Goal of this workflow: among 11 crystals that contain selenium, find one whose band gap is within 0.20 eV of 1.32 eV. The candidates are calculated one at a time in VASP at the TASK level. The structures used here were relaxed beforehand with r2SCAN. The table below lists the mean atomic mass of each candidate, which is already known.

```
candidate   structure  mean atomic mass (u)
TeSeO6            R-3                    38
SeO2       P2_12_12_1                    37
Sn3TeSe2         C2/c                   107
Zn2TeSe         I-42d                    84
MgInAsSe          R3m                    73
MgHg2Se2S        P3m1                   103
HgSe         wurtzite                   140
SiSe2           Fd-3m                    62
CaInAsSe          R3m                    77
ZnBeTeSe         Pmm2                    70
MgSe        NiAs type                    52
```

In earlier results for crystals that contain selenium, the band gap was mostly smaller where the mean atomic mass was higher. We use that to pick the next candidate. Our first calculation is for MgHg2Se2S, with a result of 0.00 eV. We need to go up, so we try CaInAsSe, whose mean atomic mass of 77 u is lower. The calculation gives 1.31 eV. This crystal meets the target within the tolerance. The search took two runs in total.